Biaxial strain in the (001) plane needed for a chosen mean nearest-neighbour distance in GaRu (CsCl type)

Which biaxial strain in the (001) plane brings the mean nearest-neighbour distance of GaRu (CsCl type) to 2.5918 Å? We accept results within 0.0010 Å. Each run is done with VASP 6.6.1 at the TM level. Runs are only possible at -1.5, -0.75, 0, +0.75 and +1.5 %.

We start at +1.5 %. The result is 2.6099 Å. So far the result is too high. From physics, stretching a crystal usually moves its atoms apart. The next setting is chosen on the side this points to. 0 % gives 2.5952 Å.

We moved in the right direction but fell short. So we go on to −0.75 %. The result is 2.5890 Å. The target of 2.5918 Å lies between the results for −0.75 % and 0 %. These two settings are neighbours. Neither result falls within the tolerance. The nearest is −0.75 %, at 2.5890 Å. A linear estimate puts the matching setting at about −0.41 %.